# Which share of Ga replaced by Al yields the wanted formation energy in ScGa3In2N6 (Cm)

The goal is the share of Ga replaced by Al at which ScGa3In2N6 (Cm) has a formation energy of -0.8472 eV/atom, to within 0.0200 eV/atom. Each run uses PBE in the unnamed code. Only 0, 33.3, 66.7 and 100 % are open to calculation.

A first calculation at 33.3 % gives -0.5461 eV/atom.

The value is too high. One run cannot tell the direction. We try 100 % next and get -0.8377 eV/atom.

Close enough to the target of -0.8472 eV/atom. The search ends after two runs.